The aim is a lattice parameter a of 11.635 Å for W2SeS3 (Cm), within 0.020 Å, and the pressure needed for it is determined by calculation (GFN1-xTB, tblite). The runs are limited to 0, 1, 2, 3 and 4 GPa, and no other settings can be calculated.

A first run was made at 0 GPa, giving 11.746 Å. The result so far is too high. Given that pressure usually shortens the lattice parameters, the appropriate next setting is 2 GPa, and the value obtained with it is 11.534 Å.

The linear estimate based on the last two runs is about 1.0 GPa. Since 1 GPa is the nearest available setting, it was chosen, giving 11.628 Å. The result lies within the tolerance of the target, and no further runs are made. In total, three runs were required.